For Sc4InN5 (Immm), we want to find the biaxial strain in the (010) plane at which the volume per atom comes to 11.848 Å³, within 0.020 Å³. We answer this with calculations using PBE in VASP. Only the following settings are open to us for calculations: -0.8, 0, +0.8 and +1.6 %. Any answer must come from one of these.

The first run, at -0.8 %, gives 11.720 Å³. Let us use what we know from physics. The current value is too low, and stretching a crystal usually gives it more volume. That points us toward +0.8 %, and the calculation gives 11.969 Å³. If we draw a straight line through the last two results, it meets the target at roughly +0.02 %. We take the closest available setting, 0 %, and get 11.843 Å³. Because this is within the tolerance, the search is finished after three runs.